The aim is to find the biaxial strain in the (010) plane at which W3MoS8 (Imm2) has an effective hole mass of 1.068 mₑ, within 0.007 mₑ. Each run is a GFN1-xTB calculation in tblite. The crystal structures had been relaxed beforehand with PBE+D3(BJ). The choice of setting is restricted to -1.6, -0.8, 0 and +1.6 %.

At -0.8 %, the result is 1.034 mₑ. This is below the target. One run does not show which way to go, so a second run is made at 0 %. It gives 1.014 mₑ. A linear estimate from the last two runs puts the target near -2.16 %. The next run is at -1.6 %, the closest setting available, and gives 1.070 mₑ. This is within the tolerance, and the search ends after three runs.